For Pd3Pt5Si8 (Pm), the aim is a volume per atom of 14.79 Å³, within 0.01 Å³, and the strain along [001] under uniaxial stress needed for it is sought through calculations with PET-OMAD-S in UPET. Runs could be performed at -2, -1, 0, +1 and +2 % and at no other settings.

At 0 %, the first run yields 14.75 Å³. Here the value was too low, and stretching a crystal usually gives it more volume. The next setting chosen on that basis was +2 %, giving 14.82 Å³. Drawing a straight line through the last two results puts the target near +1.1 %, so the next run is at +1 %, the closest setting available. It gives 14.78 Å³. Since this is within the tolerance of the target value, the search was complete after three runs.

For reference, the following table gathers every run described above in the sequence in which it was made.

| strain (%) | volume per atom (Å³) |
|---|---|
| 0 | 14.75 |
| 2 | 14.82 |
| 1 | 14.78 |